# Which of the crystals that contain dysprosium has the wanted volume per atom

Which of 8 crystals that contain dysprosium has a volume per atom of 28.4 Å³, within 0.3 Å³? The volume per atom is calculated for one candidate at a time. The calculations use PBE+U in VASP 6.6.1.

The table lists the mean atomic mass of each candidate. These values are already known.

| candidate | mean atomic mass (u) |
|---|---|
| DyCrTeO6 (P-31c) | 48.68 |
| Gd2DyPt (Pnma) | 168.02 |
| Dy2NiRuO6 (P2_1/c) | 58.08 |
| Dy2Cr2O7 (I4_1/a) | 49.18 |
| Ba2DyCoO5 (P2_1) | 64.01 |
| Gd2Dy2Ni13B4 (Cmmm) | 68.85 |
| LiDyCrO4 (Pmmn) | 40.78 |
| EuDy3Zn5Si6 (Cmc2_1) | 75.66 |

The choice is guided by earlier results. In crystals that contain dysprosium, the mean atomic mass and the volume per atom mostly rise together. A higher mean atomic mass points to a larger volume per atom. Start with Gd2Dy2Ni13B4. The calculation gives 13.5 Å³. Too low. The next candidate needs a higher mean atomic mass. That is Gd2DyPt, at 168.02 u. Its result is 28.5 Å³. This crystal meets the target of 28.4 Å³. The search is complete.